### Reaching a target mean nearest-neighbour distance for Ni4CuAg7Sn4 (Pm) by adjusting the biaxial strain in the (010) plane

In this example we search for a value of the biaxial strain in the (010) plane. At that value, the mean nearest-neighbour distance of Ni4CuAg7Sn4 (Pm) should be 2.7051 Å, give or take 0.0003 Å. We use MACE-MPA-0 in MACE for every run. Only the following settings can be chosen for a run: -2, -1, 0, +1 and +2 %.

Let us start with -1 %. The result is 2.6933 Å.

The current value is too low. Here the physics helps, since stretching a crystal usually moves its atoms apart. The next setting is therefore 0 %. It gives 2.7009 Å.

A straight line through the two latest points crosses the target at roughly +0.6 %. So we go to +1 %, the nearest setting. This gives 2.7043 Å.

The last step went the right way. It did not go far enough. So we continue to +2 %, which gives 2.7056 Å.

The settings +1 % and +2 % are neighbours. The target of 2.7051 Å lies between their results. Neither result is within the tolerance, though. The closer one is +2 %, with 2.7056 Å. A straight line between the two results reaches the target at about +1.6 %.